Among 13 crystals that contain silicon, we looked for a density of 10.66 g/cm³, within 0.30 g/cm³. The density was computed with PBE in VASP for one candidate at a time.

The table gives the mean atomic mass, known beforehand for all candidates.

```
candidate          mean atomic mass (u)
Si7Ge (P-43m)                     33.65
SiSn2Se4 (I4/mmm)                 83.06
SiTe3 (Pm-3n)                    102.72
HfTi4Si (F-43m)                   66.34
TiSi2 (Pmmm)                      34.68
Si4C3 (P-43m)                     21.20
Hf3SiC (P6_3/mmc)                115.11
SiN (I4mm)                        21.05
ScSi2 (CdI2 type)                 33.71
TaSi (NiAs type)                 104.52
MoSi7 (Fm-3m)                     36.57
Ti3PdSi (Cmmm)                    55.62
MgSi3N (Pm-3m)                    24.51
```

Earlier results for crystals that contain silicon show that those with a higher mean atomic mass mostly have a higher density. We used this to guide the choice.

For MoSi7, the first candidate, the density is 4.35 g/cm³. To raise the result, we chose Hf3SiC, whose mean atomic mass is higher (115.11 u). This gives 11.27 g/cm³. The linear estimate for the mean atomic mass is 108.19 u. Among those left, TaSi is closest, at 104.52 u. Its value is 10.82 g/cm³. It is therefore the crystal we were looking for. The search took three runs.